Sought is the crystal among 11 sheets that contain germanium with an electron affinity of 4.86 eV, within 0.04 eV. The electron affinity is calculated one candidate at a time with LDA in PySCF. All structures had been relaxed with rev-vdW-DF2 before the values were calculated.

Earlier calculations give the following values of band gap for the candidates.

```
candidate,form,band gap (eV)
GeI2,3 layers,1.959
Ge2SeS,single layer,1.222
GeSe,4 layers,0.781
Ge2Sb2S5,single layer,0.595
GeSnO2,single layer,1.603
GeSnTe2,single layer,0.726
GeSnSb4Te8,single layer,0.522
Ge2Sb2Se5,2 layers,0.219
Ge2Bi3SbTe8,single layer,0.911
GeSnBi4Te8,2 layers,0.560
GeC,"turned 180°, C over Ge",1.788
```

Earlier results for sheets that contain germanium show that those with a larger band gap mostly have a smaller electron affinity. This is used to guide the choice of candidates. An electron affinity of 4.22 eV is obtained for GeI2, the first candidate. Since the value is too low, Ge2SeS is calculated next for its smaller band gap of 1.222 eV. The result is 3.87 eV. The result for Ge2SeS moved away from the target, against the rule of thumb, so the band gap is not all that counts. The search is continued. Since the value is too low, GeSnSb4Te8 is calculated next for its smaller band gap of 0.522 eV. The result is 4.43 eV. The result is too low. Ge2Sb2Se5, whose band gap is smaller at 0.219 eV, follows and gives 4.86 eV. The crystal sought is thus identified after four runs.